Goal: find the biaxial strain in the (001) plane at which Mg2SiO4 (spinel) has an in-plane stress of 2.89 GPa (±0.60 GPa). All runs used PBEsol in VASP. Runs are only available at -1.6, -0.8, +0.8 and +1.6 %.

The first run, at +1.6 %, gives 5.34 GPa. The value is too high, and since more stretching needs more tensile stress, the next run uses +0.8 %. It gives 2.78 GPa.

That is close enough, so the search stops after two runs. For exactly 2.89 GPa, interpolation gives about +0.834 %.